Aim of this experiment: find the biaxial strain in the plane normal to [111] that brings the shortest interatomic distance of CsPbBr3 (cubic perovskite) to 2.948 Å (tolerance 0.002 Å). Method: PBEsol, as implemented in the unnamed plane-wave code. No settings other than 0, +0.5, +1.5 and +2.5 % can be used for a run.

We start at 0 % and obtain 2.936 Å. Known from physics: stretching a crystal usually moves its atoms apart. With the current value too low, the search moves to +1.5 % and obtains 2.945 Å.

The direction was right, but the step was too short. The next run is at +2.5 %, further on. It gives 2.953 Å. Result of the search: no setting found. Neighbouring settings +1.5 % and +2.5 % give values on either side of the target of 2.948 Å, and both are outside the tolerance. Closest setting: +1.5 %, at 2.945 Å. Linear estimate for the target: about +1.88 %.